Question: which of 12 crystals of space group Pmmm has a maximum zone-centre phonon frequency without LO shift of 258.66 cm⁻¹, within 20.00 cm⁻¹? The maximum zone-centre phonon frequency without LO shift is calculated for one candidate at a time with SevenNet-0 in SevenNet 0.13.0. Candidates and their mean nearest-neighbour distance from prior calculations:

| candidate | mean nearest-neighbour distance (Å) |
|---|---|
| Mn2PdPt | 2.7068 |
| Ni7Pd | 2.4580 |
| FeCoNiRe | 2.5395 |
| BaSrZrPbO6 | 2.2903 |
| BaSrHfSnO6 | 2.2485 |
| K3Ag3P2 | 2.7493 |
| BaSrTiSnO6 | 2.1745 |
| MnFe2Ni5 | 2.4542 |
| BaSrZrSnO6 | 2.2579 |
| IrRu2MoO8 | 1.9878 |
| MnFeCoNi5 | 2.4636 |
| Ni3Pd | 2.4793 |

Guide for the search: in crystals of space group Pmmm, earlier results pair a larger mean nearest-neighbour distance mostly with a lower maximum zone-centre phonon frequency without LO shift. Starting with MnFeCoNi5, the maximum zone-centre phonon frequency without LO shift comes out as 290.71 cm⁻¹. Since the value is above the target, Ni3Pd follows, with its larger mean nearest-neighbour distance of 2.4793 Å. It gives 267.41 cm⁻¹. This crystal meets the target within tolerance, found after two runs. End of search.